For LaCuO2 (R-3m), the biaxial strain in the (0001) plane is sought at which the strain normal to the plane equals 1.227 %, with a tolerance of 0.100 %. The values are obtained from calculations with r2SCAN in the unnamed plane-wave code. Calculations can be performed only at the following settings: -1.5, -0.75, +0.75 and +1.5 %.

The starting point is +1.5 %, which gives -1.144 %. The result so far is too low. The relation that a crystal that is stretched in a plane usually gets thinner across it determines the side on which the search continues, and the calculation at +0.75 % yields -0.576 %.

According to a linear estimate from the last two runs, the target lies at about -1.63 %. The calculation is carried out at -1.5 %, the nearest available setting, and produces 1.173 %. The result is therefore close enough to the target of 1.227 %, and the search ends after three runs.